We look for the pressure that brings the volume per atom of NbN (rock salt) to 10.51 Å³ (tolerance 0.02 Å³), using PBE in VASP 6.6.1. Runs are possible only at 0, 2.5, 5, 7.5 and 10 GPa.

A run at 0 GPa opens the search with 10.78 Å³.

The current result is too high. It is known that pressure lowers the volume per atom. This points to 5 GPa, which gives 10.62 Å³.

The last two runs, joined by a straight line, point to about 8.4 GPa. The next run, at 7.5 GPa, the nearest available setting, gives 10.54 Å³.

The last step went the right way but not far enough, so the next run goes on to 10 GPa. It gives 10.46 Å³.

7.5 GPa and 10 GPa sit next to each other in the list of settings. Their results enclose 10.51 Å³, but each misses it by more than the tolerance. The search stops here with 7.5 GPa as the closest, at 10.54 Å³. A straight line between the two points crosses the target near 8.4 GPa.